### Matching a target elastic constant C44 within a set of crystals of space group P3m1 that contain molybdenum

The 11 candidates are crystals of space group P3m1 that contain molybdenum, and the aim is an elastic constant C44 of 81.8 GPa within 5.0 GPa. Calculations use PBEsol in the unnamed code, one candidate per run.

Known formation energy of the candidates, from previous calculations:

| candidate | formation energy (eV/atom) |
|---|---|
| VMoSiC | -0.2512 |
| VMo2SiC4 | 0.2812 |
| TaWMoAs3 | -0.2622 |
| TiV2MoN4 | -1.1994 |
| HfMoPC | -0.5417 |
| TiTaMo | -0.0936 |
| TaNbMo | -0.0849 |
| AgIrRuMo | 0.1661 |
| HfMo2SiC4 | 0.1964 |
| Ta3MoN2 | -0.7544 |
| Zr2MoC2N | -0.8510 |

Previous results for crystals of space group P3m1 that contain molybdenum indicate that a higher formation energy mostly comes with a lower elastic constant C44. Candidates were chosen with this in mind. First candidate: VMoSiC. Result: 176.4 GPa. Above target, so the next candidate has a higher formation energy: HfMo2SiC4 at 0.1964 eV/atom, giving 46.4 GPa. A linear estimate from the last two results places the target near a formation energy of 0.0745 eV/atom. The closest remaining candidate, AgIrRuMo at 0.1661 eV/atom, gives 65.1 GPa. Too low. Next comes TaNbMo, whose formation energy is lower (-0.0849 eV/atom). Result: 79.0 GPa. The crystal sought has been found.